For HfTiO4 (Pc), a minimum direct gap of 4.801 eV is targeted, with a tolerance of 0.004 eV. The biaxial strain in the (001) plane is varied, and each setting is calculated with HSE06 in the unnamed code. Before these calculations, all structures were relaxed with PBEsol. Only the settings -2.4, -1.6, -0.8 and 0 % are accessible in the calculations.

At 0 %, the result is 4.710 eV. The first run was made at an extreme setting. Its result was too low. This left only the settings on one side as candidates. The next choice was -0.8 %, which gave 4.747 eV.

Following a straight line through the two latest results, the target should lie near -1.97 %. The run is made at -1.6 % and yields 4.777 eV. A linear estimate from the last two results points to about -2.24 %. The run at -2.4 %, the closest available setting, gives 4.799 eV. This value is within the tolerance. The search ends after four runs.